At what biaxial strain in the (10-10) plane does the volume per atom of MgZn3O4 (P3m1) come to 11.660 Å³ (within 0.010 Å³)? To find out, we ran rigid-ion Morse calculations in LAMMPS. Runs can only be done at the following settings: -2.25, -1.5, -0.75 and 0 %.

The first result, at 0 %, is 11.735 Å³. Running -1.5 % next gives 11.597 Å³. The choice of side comes from the fact that stretching a crystal usually gives it more volume, and the value before it was too high. From a straight line through the last two points, the target should be at roughly -0.82 %. At -0.75 %, the nearest setting, we get 11.667 Å³. With that, the result is inside the tolerance and no further runs are needed.

For reference, this is the full list of runs, oldest first:

```
strain (%)	volume per atom (Å³)
0	11.735
-1.5	11.597
-0.75	11.667
```